This search covers 12 crystals that contain molybdenum. It looks for a density of 6.95 g/cm³, within 0.10 g/cm³. Each run is a PET-OMat-S calculation in UPET 0.3.1 for a single candidate.

The following table gives each candidate with its mean atomic mass, known beforehand.

\begin{tabular}{lr}
\hline
candidate & mean atomic mass (u) \\
\hline
WMo3 (Immm) & 118 \\
VMo2 (I4/mmm) & 81 \\
AlCu2Mo (P4/mmm) & 63 \\
TiMo2N3 (P-6m2) & 47 \\
Nb2Mo2Se3S3 (Pm) & 71 \\
TiCrMoN3 (P3m1) & 40 \\
TiCr2Mo (Heusler) & 62 \\
TiAl12WMo2 (P-1) & 47 \\
Mo3Si4Ge2 (C2/m) & 61 \\
VMo2Si2N5 (R3m) & 37 \\
Cr2WMoN4 (P3m1) & 55 \\
Ti3Mo2N5 (R-3m) & 41 \\
\hline
\end{tabular}

For crystals that contain molybdenum, earlier results link the mean atomic mass to the density. A higher mean atomic mass mostly means a higher density. Candidates are chosen accordingly.

The first calculation is for TiCr2Mo. The result is 7.53 g/cm³. Since the value is too high, Cr2WMoN4 follows. Its mean atomic mass of 55 u is lower. The calculation gives 9.82 g/cm³. Cr2WMoN4 did not bring the result closer. The mean atomic mass is only a rough guide. Since the value is too high, VMo2Si2N5 follows. Its mean atomic mass of 37 u is lower. The calculation gives 6.79 g/cm³. A straight line through the last two results puts the target at a mean atomic mass of about 38 u. Among those left, TiCrMoN3 comes nearest, at 40 u. It gives 6.94 g/cm³. The condition is fulfilled by this crystal. No further candidates are examined.